The target is a mean nearest-neighbour distance of 2.6840 Å, within 0.0400 Å, among 11 crystals of space group Immm. Each candidate is calculated in turn with PBEsol, using the unnamed code. Each candidate's mean atomic mass, known beforehand, is given in the following table.

| candidate | mean atomic mass (u) |
|---|---|
| Si3GeSn4O16 | 37.0 |
| Zr4HfSe10 | 88.9 |
| ZrHf2S6 | 71.2 |
| In3Au | 135.4 |
| GeSn3O8 | 46.4 |
| In3Cu | 102.0 |
| Ba3LaBi2 | 161.5 |
| NaC | 17.5 |
| In3Ag | 113.1 |
| Zr4HfO10 | 46.9 |
| Sr2MnO3 | 46.4 |

Among crystals of space group Immm, a higher mean atomic mass has mostly gone with a larger mean nearest-neighbour distance in earlier results, and the search uses this to choose.

Starting with In3Cu gives 2.7680 Å.

Since the result exceeds the target, Zr4HfSe10 follows, its mean atomic mass being lower at 88.9 u. The result is 2.8009 Å.

Zr4HfSe10 does not follow the rule of thumb: its result lies further from the target. The mean atomic mass is only part of the picture. With the result too high, ZrHf2S6 is chosen for its lower mean atomic mass of 71.2 u. It returns 2.6643 Å.

With this result, the crystal sought has been found, and the search stops after three runs.